This search targets a Fermi velocity of 3.6 ×10⁵ m/s (within 0.2 ×10⁵ m/s) among 8 crystals of space group P3m1 that contain arsenic. I calculate candidates one by one with PBE+D3(BJ) in CP2K. The table gives the volume per atom of every candidate, as obtained in earlier calculations.

```
candidate	volume per atom (Å³)
GePbAs2	30.2
Hg2AsF	23.5
Hg2AsBr	27.9
Cu2AsBr	20.2
Hg2AsI	29.8
SrGeAs2	31.5
BaGeAs2	33.5
Cu2AsCl	18.2
```

In earlier results for crystals of space group P3m1 that contain arsenic, candidates with a larger volume per atom mostly showed a lower Fermi velocity. I choose the next candidate accordingly. I start with BaGeAs2, whose Fermi velocity comes out as 2.4 ×10⁵ m/s. The value lies below the target, so I select Hg2AsI, with a smaller volume per atom of 29.8 Å³. I find 6.4 ×10⁵ m/s. Drawing a straight line through the two most recent results, I place the target at a volume per atom of about 32.4 Å³. Among those left, SrGeAs2 (31.5 Å³) lies nearest and gives 1.9 ×10⁵ m/s. From a linear estimate based on the last two results, I expect the target near a volume per atom of 30.9 Å³. The nearest remaining candidate is GePbAs2, at 30.2 Å³, which yields 3.7 ×10⁵ m/s. This crystal is the one sought, as its value is close enough to 3.6 ×10⁵ m/s to meet the tolerance.